For Ca2N (R-3m), the pressure giving a volume per atom of 23.5 Å³ within 0.1 Å³ is searched for, using PBE as implemented in SIESTA 5.4.2. The settings considered here are restricted to 0, 1, 2 and 3 GPa.

The search is begun at 0 GPa, where 23.7 Å³ is found.

It is known that pressure lowers the volume per atom. With the current value too high, the calculation was therefore repeated at 2 GPa, which yielded 22.5 Å³.

The target is bracketed by 0 GPa and 2 GPa. At 1 GPa, which lies in between, 23.1 Å³ is obtained.

The results for 0 GPa and 1 GPa lie on either side of 23.5 Å³, and no other settings are available between them. Since both miss the tolerance, the search is concluded without success. The closer result, 23.7 Å³, belongs to 0 GPa, and a linear estimate places the target near 0.3 GPa.